Among 14 crystals of space group R-3c, the one with a Young's modulus of 491 GPa, within 10 GPa, is sought. The Young's modulus is calculated for one candidate at a time with PET-MAD-S 1.6 in UPET. The candidates are listed below together with their volume per atom, taken from earlier calculations.

| candidate | volume per atom (Å³) |
|---|---|
| SO3 | 7.6 |
| VAl5 | 14.9 |
| TaAgO3 | 12.0 |
| WSbAs3 | 21.5 |
| Ga2O3 | 9.7 |
| TeO3 | 11.6 |
| WO3 | 13.3 |
| In2O3 | 12.7 |
| Al2Se3 | 20.6 |
| ScBSe3 | 22.5 |
| MgGeO3 | 10.9 |
| MgSiO3 | 10.5 |
| SeO3 | 9.4 |
| ScBS3 | 19.3 |

Earlier results for crystals of space group R-3c show that those with a larger volume per atom mostly have a lower Young's modulus. This was used to guide the choice of candidates.

Starting with TeO3, a value of 247 GPa is obtained.

This result is too low, so a crystal with a smaller volume per atom is taken next: SO3, with a volume per atom of 7.6 Å³. It gives 498 GPa.

This crystal is thus the one sought, and no further candidates were calculated. In total, two runs were made.